The search looks among 9 crystals of space group Cm that contain sulfur for one with a band gap of 0.363 eV, within 0.060 eV. Each candidate is calculated in turn with HSE06 in VASP 6.6.1. The crystal structures had been relaxed with r2SCAN before these calculations.

The table below gives the known mean atomic mass of every candidate.

| candidate | mean atomic mass (u) |
|---|---|
| Al2Se2S | 48.8 |
| In2Se2S | 83.9 |
| MgCd2HgTe2S2 | 96.1 |
| Cu2HgSnSeS3 | 77.7 |
| MgSnS3 | 47.8 |
| Ga2Se2S | 65.9 |
| Ge2Sb2Te4S | 103.5 |
| GeAs2Te2S2 | 77.4 |
| MgAu2SiSe3S | 89.4 |

Among crystals of space group Cm that contain sulfur, a higher mean atomic mass mostly goes with a smaller band gap, according to earlier results. The search made use of this.

1. The first calculation, for Al2Se2S, gives 2.304 eV.
2. The value is too high. The search moves to a higher mean atomic mass. Ge2Sb2Te4S, with 103.5 u, gives 0.353 eV.

This crystal is the one sought. The search needed two runs in total.